The search concerns ScCuTeS (Pmm2) and asks which strain along [001] under uniaxial stress brings its volume per atom to 20.66 Å³, within 0.01 Å³. The answer is obtained from PBEsol calculations in VASP 6.6.1. Calculations are available only at -3, -2, -1 and 0 %.

The first run, at -2 %, gives 20.49 Å³. The value obtained so far is too low. Since stretching a crystal usually gives it more volume, the next setting is 0 %, which gives 20.66 Å³. This is within the tolerance of the target, and the search ends here.